The task here is to pick out, from 11 crystals of space group I-4m2, one with an elastic constant C11 of 77.71 GPa to within 10.00 GPa. The elastic constant C11 is calculated one crystal after another, using MACE-MPA-0 in MACE. We already have the formation energy for all candidates from earlier calculations:

```json
[
  {"candidate": "FeCoNi2", "formation energy (eV/atom)": -0.0331},
  {"candidate": "NiPtSi", "formation energy (eV/atom)": -0.6074},
  {"candidate": "MnMoB2", "formation energy (eV/atom)": -0.4547},
  {"candidate": "GaIn2Sb3", "formation energy (eV/atom)": -0.1258},
  {"candidate": "TiNbSiGeO8", "formation energy (eV/atom)": -2.5418},
  {"candidate": "TaAlO4", "formation energy (eV/atom)": -3.0425},
  {"candidate": "Si3GeC2", "formation energy (eV/atom)": 0.0429},
  {"candidate": "In3SbN2", "formation energy (eV/atom)": 0.1681},
  {"candidate": "ZrSiO4", "formation energy (eV/atom)": -2.9540},
  {"candidate": "SmFeNiSn2", "formation energy (eV/atom)": -0.2878},
  {"candidate": "TaSi2BiO8", "formation energy (eV/atom)": -2.5315}
]
```

Earlier results for crystals of space group I-4m2 show that those with a higher formation energy mostly have a lower elastic constant C11. That guides which candidate to try.

Starting with TaSi2BiO8, the calculated elastic constant C11 is 315.63 GPa. The result is above the target, so the next candidate should have a higher formation energy. Si3GeC2 has 0.0429 eV/atom and comes out at 243.74 GPa. Too high. Going to a higher formation energy, I picked In3SbN2 (0.1681 eV/atom), which gives 86.77 GPa. That is the one. Finished after three runs.